## Target elastic constant C12: candidates from crystals that contain caesium

Which of these 9 crystals that contain caesium comes to an elastic constant C12 of 17.24 GPa within 0.50 GPa? Candidates are taken one at a time, with PET-OMAD-S calculations in UPET.

From earlier work, the mean nearest-neighbour distance of each candidate is as follows.

| candidate | mean nearest-neighbour distance (Å) |
|---|---|
| Cs2SnI6 (Fm-3m) | 3.137 |
| CsBi (P4/mmm) | 3.528 |
| CsGaCuAs2 (P-4m2) | 2.689 |
| CsPbBr3 (cubic perovskite) | 3.180 |
| CsH (rock salt) | 3.127 |
| CsAu3Se2 (P-3m1) | 2.653 |
| Cs2PbI5Br (I4mm) | 3.166 |
| CsLiTe (P4/nmm) | 3.154 |
| Cs2HgO2 (I4/mmm) | 2.311 |

As a guide: in earlier results for crystals that contain caesium, a larger mean nearest-neighbour distance usually came with a lower elastic constant C12.

We begin with CsBi. Its elastic constant C12 is calculated as 3.33 GPa.

Below target, hence a candidate with a smaller mean nearest-neighbour distance: CsGaCuAs2, with 2.689 Å, giving 17.48 GPa.

That matches the target of 17.24 GPa. Search closed after two runs.